# Finding a target transverse speed of sound among crystals that contain antimony

We search 11 crystals that contain antimony for one whose transverse speed of sound equals 1.0 km/s within 0.1 km/s. Each candidate in turn gets a calculation with MACE-MPA-0 in MACE. Each candidate comes with a known mean atomic mass, as listed below:

| candidate | structure | mean atomic mass (u) |
|---|---|---|
| TiSbTe2Se2 | Pm | 97.13 |
| AuSbTe2 | R3m | 143.48 |
| In4SbAsN2 | Pmm2 | 85.50 |
| In2Au2SnSb | P-4m2 | 144.01 |
| In3SbP2 | Imm2 | 88.03 |
| GaAlSb2 | P3m1 | 85.06 |
| GaIn2Sb3 | P3m1 | 110.77 |
| Ga3InSbAs2P | Pmm2 | 78.32 |
| Ga2In2SbAsP2 | Pmm2 | 78.46 |
| BiSb2As5Te6 | Pm | 113.77 |
| Al3B3Sb2PN3 | P31m | 35.82 |

Earlier results for crystals that contain antimony show that those with a higher mean atomic mass mostly have a lower transverse speed of sound, and this guides the choice of the next candidate. We begin with TiSbTe2Se2 and obtain 1.2 km/s. A higher mean atomic mass should bring the value down, so we try GaIn2Sb3 (110.77 u) and find 1.9 km/s. Against the rule of thumb, GaIn2Sb3 takes us further from the target. The mean atomic mass does not decide the outcome alone. A higher mean atomic mass should bring the value down, so we try AuSbTe2 (143.48 u) and find 1.2 km/s. This is too high, so the next candidate has a higher mean atomic mass: In2Au2SnSb, with 144.01 u. It gives 1.0 km/s. With this result, the search has found the crystal it needs.